## A target density among crystals that contain sulfur

The aim here is to find, among 8 crystals that contain sulfur, one with a density of 3.9 g/cm³ to within 0.1 g/cm³. Each candidate is calculated in turn using PBE+D3 in CP2K 2026.2.

We already know the mean atomic mass of each candidate, collected in the table below.

```
candidate            mean atomic mass (u)
Ag2S (antifluorite)                  82.6
LuS (wurtzite)                      103.5
Cd3TeSeS (P3m1)                      96.0
Mg3ZnSe2S2 (P4/mmm)                  45.0
SnS2 (I-42d)                         60.9
BiSBr (Pnma)                        107.0
GePbCS (P3m1)                        81.0
Bi2S2O (P4/nmm)                      99.6
```

For crystals that contain sulfur, a higher mean atomic mass has mostly gone along with a higher density in earlier results. That trend guides which candidate to try.

First up is Cd3TeSeS, which gives 5.4 g/cm³.

That is too high, so we turn to a crystal with a lower mean atomic mass: GePbCS, whose mean atomic mass is 81.0 u. It gives 6.5 g/cm³.

The outcome for GePbCS runs against the rule of thumb, so the mean atomic mass cannot be all that matters. We proceed with the remaining candidates. With the result above the target, we try Mg3ZnSe2S2, whose mean atomic mass of 45.0 u is lower. Its result is 3.9 g/cm³.

So this crystal is the one sought, found in three runs.